## Determination of the biaxial strain in the (0001) plane required for a target lattice thermal conductivity at 300 K in AlBAs2 (R3m)

The lattice thermal conductivity at 300 K of AlBAs2 (R3m) was calculated with VASP 6.6.1 at the PBEsol level for several values of the biaxial strain in the (0001) plane, until a value of 49.70 W/(m K) was reached within 0.40 W/(m K). No runs are possible at settings other than -1, 0, +1 and +2 %.

A first run at +1 % gave 53.44 W/(m K).

The first result is above the target, so a second point at 0 % was calculated to find the direction of change. A value of 56.30 W/(m K) was obtained.

From a straight line through the two most recent points, the target is expected at about +2.3 %. The run at +2 %, the nearest available setting, yielded 49.66 W/(m K).

This result agrees with the target within the tolerance, so that no further runs were required.